To locate the biaxial strain in the (001) plane at which Zr3HfTi2N6 (Amm2) attains a density of 7.86 g/cm³ within 0.04 g/cm³, we performed PBE calculations in VASP 6.6.1 at several settings. The setup permits computations at -3, -1.5, 0, +1.5 and +3 %, and no further settings are included in the series.

At 0 %, the starting point of the search, the result is 7.70 g/cm³. As the current result is too low and stretching a crystal usually lowers its density, the search continues on the side this indicates, with -3 %. That run gives 8.06 g/cm³. The linear estimate from the last two runs places the target at roughly -1.3 %, so the next run is made at -1.5 %, the nearest setting available. It gives 7.88 g/cm³. The search thus ends at -1.5 %, where the value of 7.88 g/cm³ agrees with the target within the tolerance. It took three runs.